### A search among crystals that contain barium for a crystal with a given band gap

This protocol describes a search through 12 crystals that contain barium for a band gap of 1.8 eV, within 0.2 eV. The candidates are calculated one by one with Quantum ESPRESSO at the PBE level. The calculations used structures that had first been relaxed with r2SCAN. The table below lists the mean atomic mass of each candidate, which is already known.

```
candidate            mean atomic mass (u)
Ba2NbBiO6 (Amm2)                    67.25
BaSr2Hf3O9 (P4/mmm)                 66.14
Ba2SrSi6N2O12 (P3)                  32.64
Ba3WO6 (Fm-3m)                      69.18
BaNb2PbO6 (I4/mmm)                  62.63
Ba3Ti2TaO9 (P4/mmm)                 55.51
Ba3ZrTi2O9 (P4mm)                   49.53
BaCu2Se2 (I4/mmm)                   84.47
Ba3WSe6 (Fm-3m)                    106.97
BaLaAuSi3 (Amm2)                    92.91
Ba2ScNbO6 (P4/mmm)                  50.85
BaCaZr2O6 (P4/mmm)                  45.59
```

The choice is guided by earlier results for crystals that contain barium. In those, crystals with a higher mean atomic mass mostly show a smaller band gap.

We begin with Ba3Ti2TaO9. Result: 0.0 eV. We are below the target and go to a lower mean atomic mass: the calculation for BaCaZr2O6, with a mean atomic mass of 45.59 u, yields 3.3 eV. From a linear estimate through the two most recent results, the target should lie at a mean atomic mass of about 50.10 u. The next candidate is Ba3ZrTi2O9, with 49.53 u, and it gives 1.8 eV. This crystal is therefore the one we were looking for, and the search ends after three runs.